**The formation energy across crystals that contain zirconium and the crystal closest to a target**

The task: find, among 17 crystals that contain zirconium, a crystal whose formation energy is −0.678 eV/atom within 0.100 eV/atom. We run PBE in VASP 6.6.1, one candidate at a time.

Earlier calculations give the mean nearest-neighbour distance of each candidate. The table below lists them.

| candidate | structure | mean nearest-neighbour distance (Å) |
|---|---|---|
| BaZrNi8Sn2 | Cmmm | 2.5484 |
| Zr2SiC | Pmmn | 2.3794 |
| ZrAg3B2 | P6/mmm | 2.4479 |
| Zr2V2WMo | C2/m | 2.7851 |
| ZrGa2 | Fddd | 2.6537 |
| CeZr3O8 | Pm-3m | 2.2416 |
| Zr2NbC3 | Immm | 2.2948 |
| Zr2SnC | P6_3/mmc | 2.5154 |
| CaCeZr2O7 | Imma | 2.1423 |
| ZrTiNb2O8 | I-42m | 1.9681 |
| Zr2Ge2SO | P4mm | 2.5405 |
| Zr2Nb3N5 | R-3m | 2.2340 |
| Zr2TiTaN4 | P4/mmm | 2.2374 |
| Zr4Ni3P8 | P-4m2 | 2.4562 |
| ZrHfTiNi3Sn3 | Cm | 2.5955 |
| ZrMo2 | cubic Laves | 2.8442 |
| Ca2ZrTiO6 | P4mm | 2.0038 |

We can use what is known for crystals that contain zirconium. In earlier results, those with a larger mean nearest-neighbour distance mostly had a higher formation energy, so that is how we pick. For Zr2TiTaN4, the first candidate, the formation energy is −1.502 eV/atom. That is too low, so the next pick has a larger mean nearest-neighbour distance: Zr2SiC, at 2.3794 Å. It gives −0.685 eV/atom. That is close enough to −0.678 eV/atom. This crystal is the answer, and the search took two runs.